At which biaxial strain in its plane does the electron affinity of LiBiCl4 (single layer) reach 4.34 eV, within 0.01 eV? Calculations with HSE06@PBE in GPAW answer this. Before these calculations, the crystal structures had been relaxed with PBE. Calculations are available only at the following settings: -1.5, -0.75, 0, +0.75 and +1.5 %.

The search begins at +0.75 %, with a result of 4.43 eV. The value is above the target, but the direction is not yet known, so we try 0 %. This gives 4.39 eV.

The last two runs, joined by a straight line, point to about -0.94 %. The run at -0.75 %, the nearest setting, gives 4.34 eV. That falls within the tolerance, which ends the search. It took three runs in total.